### Finding the right biaxial strain in the (100) plane for the minimum direct gap of Ba2ZnN2 (I4/mmm)

Which biaxial strain in the (100) plane puts the minimum direct gap of Ba2ZnN2 (I4/mmm) at 1.772 eV, allowing 0.010 eV either way? Runs with PBE0@PBE in GPAW 26.7.0 provide the answer. The atomic positions and cells come from an earlier relaxation with PBEsol. Runs were possible at a fixed set of values, namely -3, -2, -1 and 0 %.

The search begins at 0 %, which gives 1.934 eV.

The first run sat at one end of the range of settings, and its result came out too high. That leaves settings on one side only. The next run, at -2 %, gives 1.774 eV. That counts as a match for 1.772 eV. The search stops after two runs.